### Selecting crystals of space group C222 by minimum optical phonon frequency

The minimum optical phonon frequency of 14 crystals of space group C222 is calculated one by one with PET-OMAD-S in UPET until one comes to 143.5 cm⁻¹ within 5.0 cm⁻¹.

Known values of mean atomic mass for all candidates:

| candidate | mean atomic mass (u) |
|---|---|
| AlGa2In3Sb6 | 103.45 |
| Al8Cu3Ir | 49.89 |
| NbV2Si6 | 40.37 |
| WMo2Si6 | 60.47 |
| Al8Cu3Pt | 50.13 |
| ZrTa2MoSi8 | 64.48 |
| Hf2TiWSi8 | 67.78 |
| V2WGe6 | 80.17 |
| AuPdPb8 | 196.10 |
| Si3GeC2 | 30.15 |
| HfW2Si6 | 79.41 |
| W2MoSi6 | 70.24 |
| Ta2VSi6 | 64.59 |
| AlIn4SbAs6 | 88.13 |

In earlier results for crystals of space group C222, those whose mean atomic mass is higher mostly have a lower minimum optical phonon frequency. The selection follows this rule, restricted to crystals of space group C222.

Starting with Al8Cu3Ir, the calculated minimum optical phonon frequency is 59.9 cm⁻¹. The result falls short of the target. Next is Si3GeC2, whose mean atomic mass is lower at 30.15 u, and it gives 143.2 cm⁻¹. This matches the target of 143.5 cm⁻¹ within the tolerance, so the crystal is the one looked for.